### Finding a crystal with the required bulk modulus among crystals that contain phosphorus

The bulk modulus is to be 85.00 GPa, within 4.00 GPa, for one of 11 crystals that contain phosphorus. Candidates are calculated singly with SevenNet-l3i5, using SevenNet. The candidates and their volumes per atom, as found in earlier calculations, are given in the table.

| candidate | structure | volume per atom (Å³) |
|---|---|---|
| Ga5Sb2PN2 | Cm | 19.25 |
| B4SbP3 | Amm2 | 13.16 |
| Y2VPO8 | I-4m2 | 13.14 |
| Al5SbAs3P | R3m | 24.21 |
| GaP | rock salt | 16.61 |
| Al6AsP5 | P31m | 21.24 |
| LiIn3P2Te2 | P-4m2 | 29.99 |
| Ga4SbAsP2 | Pmm2 | 23.50 |
| Ba3ZnP2O | P4/mmm | 31.22 |
| Al2Ga4PN5 | P1 | 12.55 |
| In4As3P | P-43m | 28.85 |

Earlier results suggest that, for crystals that contain phosphorus, a larger volume per atom usually comes with a lower bulk modulus, so we choose accordingly. Starting with In4As3P, the calculated bulk modulus is 49.22 GPa. The value is too low. Moving to a smaller volume per atom, Ga4SbAsP2 (23.50 Å³) gives 61.36 GPa. A linear estimate from the last two results gives a volume per atom of roughly 13.08 Å³. The closest remaining candidate is Y2VPO8, at 13.14 Å³, which gives 127.68 GPa. From the last two results, a straight line places the target at about 19.81 Å³ in volume per atom. We take Ga5Sb2PN2 (19.25 Å³) and obtain 56.36 GPa. Linearly, the target corresponds to a volume per atom of about 16.80 Å³. Among the remaining crystals, GaP, with 16.61 Å³, is nearest. It gives 81.80 GPa. This is the crystal we were looking for, so the search ends here.